Among 9 crystals of four elements, one with an effective electron mass of 0.48 mₑ (within 0.08 mₑ) is sought. Candidates are calculated one after the other with WC in GPAW. All structures were relaxed with PBEsol before these calculations were carried out. For each candidate, band gap is already known from earlier calculations and is listed here:

```
candidate,band gap (eV)
K2HBrO (P2_1/m),3.7
CdSnPbCl6 (P312),1.7
HfTiRu2O8 (P4mm),0.7
GaFeSb2O6 (R3),0.7
Al2GaSb2As (Cm),0.8
Mg2ZnHg2Te5 (Cm),0.6
ScInCu2O4 (C2/m),1.2
Ga2InAs2P (I-4m2),0.4
AlIn2As2P (P3m1),0.4
```

Among crystals of four elements, band gap and effective electron mass mostly rise together according to earlier results. This trend was used to pick the next candidate.

Starting with CdSnPbCl6, a value of 0.37 mₑ is found. The value is too low. A candidate with a larger band gap, K2HBrO at 3.7 eV, was calculated next and yields 0.41 mₑ. The result lies within tolerance, so this is the crystal being searched for.